Using VASP with PBEsol, we search for the biaxial strain in its plane that gives ZrSnSe2S2 (single layer) a film height of 3.252 Å, accepting any result within 0.007 Å of this value. Runs are available at -1, 0, +1 and +2 % and at no other setting.

A first calculation at 0 % gives a value of 3.234 Å.
Because the value is too low and the direction of the change is not yet known, a second calculation is carried out at +2 %, giving 3.163 Å.
The direction of the last step proved wrong, so a run on the other side, at -1 %, follows. It gives 3.268 Å.
No setting reaches the target of 3.252 Å within the tolerance. The results for the neighbouring settings -1 % and 0 % lie on either side of it, and -1 %, with 3.268 Å, is the closer one. A straight line through both results crosses the target at approximately -0.5 %.